Finding the biaxial strain in the (0001) plane that gives Na2BiSbO6 (R3) the wanted volume per atom

The question is at which biaxial strain in the (0001) plane the volume per atom of Na2BiSbO6 (R3) comes to 14.338 Å³, within 0.020 Å³. It is settled by PET-OMat-S calculations run in UPET. We can run at -1, -0.5, 0, +0.5 and +1 %, nothing in between.

The first run, at 0 %, gives 14.381 Å³. Current result too high, and stretching a crystal usually gives it more volume, so the search moves to -1 %. Result: 14.177 Å³. With the target between the values at -1 % and 0 %, the run at -0.5 % gives 14.278 Å³. No available setting gives 14.338 Å³ within the tolerance. Between the neighbours -0.5 % and 0 % it would be reached at about -0.21 %, judging by a straight line through their results. Closest run: 0 %, 14.381 Å³.